Among 11 crystals of space group Fm-3m that contain oxygen, one with a lattice parameter a of 8.126 Å, within 0.040 Å, is sought. The lattice parameter a is obtained with PW91 in VASP, one candidate per run. The candidates and their known mean atomic mass are as follows.

```
candidate	mean atomic mass (u)
SrSn2PbO6	62.8
Ba2TiSiO6	44.7
TiCd2SiO6	39.7
Ca2TiSiO6	25.2
TaTlPb2O6	89.6
SrCaSn2O6	46.1
TaPb2BiO6	90.0
BaCaRu2O6	47.6
Ba2ZrHfO6	64.0
ScTaPb2O6	73.6
Ba2NbRuO6	56.5
```

To steer the search, the trend from earlier results for crystals of space group Fm-3m that contain oxygen is used. Where the mean atomic mass is higher, the lattice parameter a is mostly larger as well.

1. The first calculation, for Ca2TiSiO6, yields a lattice parameter a of 7.478 Å.
2. To bring the value up, SrSn2PbO6 is calculated next, with a higher mean atomic mass of 62.8 u. It yields 8.227 Å.
3. Joining the two most recent results by a straight line indicates a mean atomic mass of about 57.7 u. Among those left, Ba2NbRuO6 (56.5 u) lies nearest and gives 8.141 Å.

This crystal is the one that was looked for, and the search ends here.